### TaNbCN (Cm): setting the density by strain along [100] under uniaxial stress

At what strain along [100] under uniaxial stress does the density of TaNbCN (Cm) reach 11.239 g/cm³, within 0.010 g/cm³? Calculations with PET-MAD-S 1.6 in UPET answer this. We may pick from -2.4, -1.2, 0, +1.2 and +2.4 %. No other setting can be run.

At 0 %, the first run gives 11.126 g/cm³. We know that stretching a crystal usually lowers its density. The current value is too low. This points to -1.2 % as the next setting. The result is 11.184 g/cm³. A straight line through the last two runs reaches the target near -2.3 %. The closest available setting is -2.4 %. It gives 11.245 g/cm³. That is close enough to 11.239 g/cm³. The search stops after three runs.